Which biaxial strain in the (110) plane gives the wanted density for MoSi2 (I4/mmm)

The density of MoSi2 (I4/mmm) should come to 6.28 g/cm³, within 0.02 g/cm³. The question is which biaxial strain in the (110) plane achieves this. Runs with PBE in Quantum ESPRESSO are used to find out. Settings are fixed in advance. They are -1.5, -0.75, 0, +0.75 and +1.5 %, and runs are possible at these only.

The opening run uses 0 %. It yields 6.21 g/cm³. So far the result is too low. Since stretching a crystal usually lowers its density, the search moves to -1.5 %. That run gives 6.37 g/cm³.

A linear estimate from the last two runs points to about -0.66 %. The closest setting that can be used is -0.75 %. The result there is 6.29 g/cm³. The target is met. The search ends here, after three runs.